The aim was to find the biaxial strain in the (001) plane for which the mean nearest-neighbour distance of CoNiPt6Si8 (Cm) equals 2.3692 Å to within 0.0005 Å. To this end, SevenNet-l3i5 calculations were run with SevenNet 0.13.0. No runs can be carried out except at 0, +1, +2 and +3 %.

Initially, 0 % was used, and 2.3597 Å was obtained. A value that is too low has been obtained up to this point. Since stretching a crystal usually moves its atoms apart, the setting +1 % is selected next, and the result is 2.3637 Å. According to a straight line through the last two runs, the target lies at about +2.4 %. The closest setting available, +2 %, gave 2.3680 Å. The target was approached but not reached. The setting was therefore advanced to +3 %, which gave 2.3694 Å. The target of 2.3692 Å is thus met within the tolerance, and the search is ended after four runs.